**Search over pressure for a set lattice parameter a in CuGe3Te4 (Cmmm)**

Runs with PBE in GPAW 26.7.0 are used to pin down the pressure at which the lattice parameter a of CuGe3Te4 (Cmmm) equals 8.164 Å, to within 0.020 Å. The set-up allows 0, 2, 4, 6 and 8 GPa only, so any answer has to come from one of these.

At 0 GPa the calculation returns 8.244 Å. 4 GPa was chosen next because pressure usually shortens the lattice parameters and the last value was too high. It comes out at 8.068 Å. By a linear estimate the target sits at about 1.8 GPa, so the next run is at the nearest available setting, 2 GPa. Result: 8.150 Å. This meets the target of 8.164 Å to within the tolerance, and the search ends.